**Finding the biaxial strain in the (0001) plane that gives Fe3Ni4Pt (R-3m) the wanted density**

So here's the problem: for Fe3Ni4Pt (R-3m), what biaxial strain in the (0001) plane gives a density of 10.766 g/cm³, to within 0.020 g/cm³? We'll work it out with EAM calculations in LAMMPS. The set of possible runs is limited to 0, +0.75, +1.5 and +2.25 %.

The first run, at 0 %, gives 10.989 g/cm³. The value so far is too high. We know that stretching a crystal usually lowers its density, so the next setting should lie on the side that corrects this. That points to +0.75 %, which gives 10.878 g/cm³. If we draw a straight line through the last two runs, it reaches the target at about +1.51 %. The nearest setting we can use is +1.5 %, and that gives 10.769 g/cm³. Since this is within the tolerance of the target value, there is no need for another run.

The runs from the steps above are collected in the table below, in order.

| strain (%) | density (g/cm³) |
|---|---|
| 0 | 10.989 |
| 0.75 | 10.878 |
| 1.5 | 10.769 |